# Search over share of Pb replaced by Sn for a chosen lattice parameter a of Pb3O4 (P4_2/mbc)

Calculations with PBEsol in the unnamed code were used to find at which share of Pb replaced by Sn the lattice parameter a of Pb3O4 (P4_2/mbc) came to 8.6599 Å, within 0.0200 Å. The available settings were limited to 0, 16.7, 66.7, 75 and 100 %, and no runs were made at other values.

At 100 %, the starting point, the result was 8.6213 Å. The first run, at an extreme setting, had fallen short of the target. With only one direction open, 75 % came next. Its result was 8.6972 Å. No setting met the tolerance. The target of 8.6599 Å fell between the results for the neighbouring settings 75 % and 100 %, yet both missed it. 75 % came closest, at 8.6972 Å. Linear interpolation between the two placed the target at about 87.3 %.